Here the aim is to find, among 12 crystals of space group I-4m2, one with a maximum zone-centre phonon frequency without LO shift of 313 cm⁻¹, within 20 cm⁻¹. The calculations use PBEsol in Quantum ESPRESSO and cover one candidate at a time.

The table below lists the volume per atom of each candidate. These values come from earlier calculations.

```
candidate   volume per atom (Å³)
Al2InSb3                    30.9
In2BP3                      20.0
Al2GaAsP2                   21.1
AlIn4P5                     24.2
Zn2HgSe2S                   23.2
Al2GaSbAs2                  24.8
AlIn4As5                    27.0
Ga2BP3                      17.0
AlB2N3                       7.3
AlGa2As2N                   18.4
Ti2CO2                      12.6
Zn3SeS2                     20.2
```

Among crystals of space group I-4m2, the volume per atom and the maximum zone-centre phonon frequency without LO shift mostly move in opposite directions. So a larger volume per atom points to a lower maximum zone-centre phonon frequency without LO shift. This guides the next choice. First, AlIn4P5 is calculated. The result is 407 cm⁻¹. This is too high. So the next candidate should have a larger volume per atom. It is AlIn4As5, with a volume per atom of 27.0 Å³. It gives 339 cm⁻¹. By a linear estimate, the target needs a volume per atom of about 28.1 Å³. Among the remaining crystals, Al2InSb3 is closest (30.9 Å³). It gives 323 cm⁻¹. That matches the target. No further crystal needs to be checked.